One candidate at a time, calculations with MACE-MPA-0 in MACE determine the bulk modulus until one of 12 crystals that contain magnesium gives 54.9 GPa within 5.0 GPa. Earlier calculations provide the formation energy of every candidate. The table shows these values.

```
candidate  structure  formation energy (eV/atom)
MgZn2CdO4       Amm2                      -1.719
MgHg3Se4          Pm                      -0.463
MgZnCu2O4       Pmmm                      -1.350
Mg4HfSnO8       P2/m                      -2.758
LiMgGa2         P2/m                      -0.232
Mg2ZnHgO4       Amm2                      -1.806
CaMg3Se4          Cm                      -1.375
Mg2MnS3        I-4m2                      -1.142
MgHg3S2O2       P3m1                      -0.602
Ca2MgS3           Cc                      -1.723
MgZrHfO5        Amm2                      -3.403
La2MgGeO6     P4/mmm                      -2.888
```

Earlier results for crystals that contain magnesium show that those with a higher formation energy mostly have a lower bulk modulus. This guides the choice of candidates. Starting with La2MgGeO6, the search obtains 167.0 GPa. Since the value lies above the target, the search picks MgHg3Se4, whose formation energy of -0.463 eV/atom is higher. It gives 40.0 GPa. A straight line through the last two results puts the target at a formation energy of about -0.748 eV/atom. Among the remaining candidates, MgHg3S2O2 comes nearest (-0.602 eV/atom) and gives 56.6 GPa. This crystal meets the target of 54.9 GPa, so no further candidate follows.